This entry documents a search among 8 films with (001) faces that contain fluorine for an electron affinity of 1.531 eV (tolerance 0.200 eV), evaluating candidates individually with PBEsol in the unnamed plane-wave code.

For reference, the mean nearest-neighbour distances of the candidates, taken from earlier calculations, are as follows.

```
candidate         crystal structure                     film  mean nearest-neighbour distance (Å)
SrGeF6(001)                   Fm-3m                   12.6 Å                               1.8746
Sr10N5Cl2F3(001)                  –  13 Å, Cl at the surface                               2.5554
KF(001)                   rock salt                   10.6 Å                               2.6214
NaMgF3(001)                    Pnma                    5.4 Å                               1.9981
LiAgF4(001)                  P2_1/c                    8.1 Å                               1.8553
Sr10Br2N5F3(001)                  –  13 Å, Br at the surface                               2.5701
Sr2NF(001)                    Fd-3m                   10.6 Å                               2.5201
LiCu2F5(001)                   Cmcm                    4.9 Å                               1.8728
```

Earlier results for films with (001) faces that contain fluorine show that those with a larger mean nearest-neighbour distance mostly have a smaller electron affinity. This guides the choice of the next candidate. The first calculation, for KF(001), yields 0.711 eV. This result is too low. A crystal with a smaller mean nearest-neighbour distance is therefore next. This is Sr2NF(001), with a mean nearest-neighbour distance of 2.5201 Å. It gives 1.542 eV. This value lies within the tolerance, which identifies the crystal sought. The search stops after two runs.